We look for the strain along [001] under uniaxial stress that brings the static permittivity of NaBr (rock salt) to 8.1. A deviation of 0.1 is allowed. The method is PBE, in Quantum ESPRESSO 7.5. We can run the calculation at 0, +1, +2 and +3 % only.

Start at 0 %. The result is 7.2. The first run sat at an end of the range. Its value was too low. So only the settings on one side are left. We try +2 % next and get 7.7. Draw a straight line through the last two results. It meets the target near +3.6 %. So the next run is at +3 %, which gives 8.2. This is within the tolerance. The search ends.

The table gives every run from above, in the order of calculation.

| strain (%) | static relative permittivity |
|---|---|
| 0 | 7.2 |
| 2 | 7.7 |
| 3 | 8.2 |